Which of 16 crystals of space group P3m1 has a density of 2.664 g/cm³, within 0.200 g/cm³? The density is calculated with r2SCAN in VASP, one candidate at a time.

The known mean atomic mass of the candidates is as follows.

| candidate | mean atomic mass (u) |
|---|---|
| Zn2HgTeS2 | 87 |
| Al6AsPN4 | 27 |
| Al2GaB3N6 | 20 |
| Al2Ga2SbAs3 | 67 |
| SiC7 | 14 |
| ZnCuTe2 | 96 |
| Ge6SnPb | 95 |
| Sc2GaB3Sb6 | 77 |
| HfSi3O8 | 33 |
| HfTaN2 | 97 |
| MgSiN2 | 20 |
| Ga2In2As3P | 78 |
| Hg3TeSe2 | 148 |
| HfSi3C4 | 39 |
| ZnBeCdSe3 | 71 |
| ZnCuS2 | 48 |

For crystals of space group P3m1, earlier results indicate that the density is mostly higher where the mean atomic mass is higher. The choice of candidates follows this. We start with Ga2In2As3P, which gives 5.202 g/cm³. Above the target, the search moves to a lower mean atomic mass and takes HfSi3O8 (33 u). This gives 2.757 g/cm³. The crystal matches the target value 2.664 g/cm³ within the tolerance, which ends the search.